The mean nearest-neighbour distance of HfTiPb2O6 (Pmm2) should come to 2.016 Å, within 0.001 Å. I searched for the biaxial strain in the (001) plane that does this, using LDA in VASP 6.6.1. Keep in mind that the settings are limited to -3, -2, -1 and 0 %.

The first run, at 0 %, gave 2.029 Å. The value so far is too high. We know that stretching a crystal usually moves its atoms apart. So I tried -1 % next. It gives 2.023 Å. Drawing a straight line through the last two points gives about -2.2 %. The closest I could run was -2 %, which gave 2.016 Å. This lies within the tolerance of the target. The search took three runs.

For reference, this is the full list of runs in the order they were done.

<table>
<tr><th>strain (%)</th><th>mean nearest-neighbour distance (Å)</th></tr>
<tr><td>0</td><td>2.029</td></tr>
<tr><td>-1</td><td>2.023</td></tr>
<tr><td>-2</td><td>2.016</td></tr>
</table>